# Finding a crystal with a set defect formation energy among point defects in crystals that contain oxygen

I search 13 point defects in crystals that contain oxygen for a defect formation energy of 17.2 eV ± 0.7 eV, calculating one candidate after another with PBE in CP2K 2026.2. For each candidate, the outward shift of the neighbours is already known from earlier calculations:

```
candidate  crystal structure                                                                 defect  mean outward shift of neighbours (Å)
ReWO6                 P4/mmm                                           Re vacancy, cell of 31 atoms                                 0.072
TiO2                    Pnma                              O vacancy (3-fold site), cell of 23 atoms                                 0.005
ZrHfO4                 P-4m2                                           Zr vacancy, cell of 23 atoms                                 0.059
Mg2GeO4                P-3m1                             Mg vacancy (site 2 of 2), cell of 27 atoms                                 0.083
YAuO2               P6_3/mmc  O vacancy, −1.5% biaxial strain in the (0001) plane, cell of 31 atoms                                -0.188
Zr2HfTiO8                I-4                              O vacancy (4-fold site), cell of 23 atoms                                -0.134
PbTiO3                  P4mm                              O vacancy (1-fold site), cell of 29 atoms                                 0.101
HfO2                I4_1/amd                                            O vacancy, cell of 29 atoms                                -0.013
SiGeSn2O8               Immm                                    Si-on-Sn antisite, cell of 24 atoms                                -0.166
ZrTi2GeO8                 Pm                      Ge-on-Ti antisite (site 2 of 2), cell of 24 atoms                                -0.045
Ba2ZrHfO6              Fm-3m                                           Hf vacancy, cell of 39 atoms                                 0.121
HfTiPb2O6               Pmm2                                    Hf-on-Ti antisite, cell of 40 atoms                                 0.075
SiGeO4                    Pc                              O vacancy (site 1 of 4), cell of 23 atoms                                -0.224
```

I rely on a trend from earlier results for point defects in crystals that contain oxygen: those whose outward shift of the neighbours is larger mostly have a defect formation energy that is higher. First, the Hf-on-Ti antisite in HfTiPb2O6: -1.5 eV. Too low. I pick the Hf vacancy in Ba2ZrHfO6, with a larger outward shift of the neighbours of 0.121 Å, and get 16.8 eV. That puts it within the tolerance of the target, so this is the crystal sought, found after two runs.